Using VASP and PBEsol, a series of runs was performed on Ga3AsN2 (P3m1) to locate the biaxial strain in the (0001) plane at which its volume per atom equals 14.487 Å³ within 0.020 Å³. Runs can be carried out at -1, -0.5, 0, +0.5 and +1 % and at no other settings.

The search begins at 0 %, where the result is 14.671 Å³. So far the value is too high. It is known that stretching a crystal usually gives it more volume. The search therefore continues with -0.5 %, and the result is 14.573 Å³. A straight line through the last two runs reaches the target at about -0.94 %. The nearest available setting, -1 %, gives 14.474 Å³. This value meets the target within the tolerance, and the search is therefore complete.

For reference, the runs are summarised below in the order of their execution.

```
strain (%)  volume per atom (Å³)
0                         14.671
-0.5                      14.573
-1                        14.474
```